**A target maximum zone-centre phonon frequency without LO shift among crystals of three elements**

Among 15 crystals of three elements, we look for one with a maximum zone-centre phonon frequency without LO shift of 722.9 cm⁻¹, to within 20.0 cm⁻¹. Each candidate is calculated in turn with PET-OMAD-S, using UPET. Earlier calculations give the mean nearest-neighbour distance of each candidate, as listed below.

<table>
<tr><th>candidate</th><th>mean nearest-neighbour distance (Å)</th></tr>
<tr><td>Li2CuAs (P6_3/mmc)</td><td>2.49</td></tr>
<tr><td>HfRuSi (Pnma)</td><td>2.53</td></tr>
<tr><td>Ta6VC7 (Immm)</td><td>2.18</td></tr>
<tr><td>Na3LiCl4 (P-43m)</td><td>2.49</td></tr>
<tr><td>BaCaSi4 (P2/m)</td><td>2.62</td></tr>
<tr><td>Al4AsP3 (P-4m2)</td><td>2.38</td></tr>
<tr><td>W3Si5Ge (Fmm2)</td><td>2.59</td></tr>
<tr><td>Al2NiRu (Heusler)</td><td>2.53</td></tr>
<tr><td>TiAl4W (Amm2)</td><td>2.68</td></tr>
<tr><td>Si5Ge7Sn2 (Imm2)</td><td>2.42</td></tr>
<tr><td>TaMo3N4 (P2/m)</td><td>2.17</td></tr>
<tr><td>AlIn4Sb5 (Imm2)</td><td>2.76</td></tr>
<tr><td>BaMg2N2 (P2/m)</td><td>2.19</td></tr>
<tr><td>RbTcO4 (I4_1/a)</td><td>1.92</td></tr>
<tr><td>WSiGe (Cmmm)</td><td>2.63</td></tr>
</table>

Earlier results for crystals of three elements show that those with a larger mean nearest-neighbour distance mostly have a lower maximum zone-centre phonon frequency without LO shift, and this guides the choice.

1. First we calculate BaMg2N2 and obtain 649.6 cm⁻¹.
2. We are below the target, so we move to a smaller mean nearest-neighbour distance and take Ta6VC7 (2.18 Å). The result is 722.9 cm⁻¹.

The calculation for Ta6VC7 gives 722.9 cm⁻¹, close enough to 722.9 cm⁻¹, and we stop after two runs.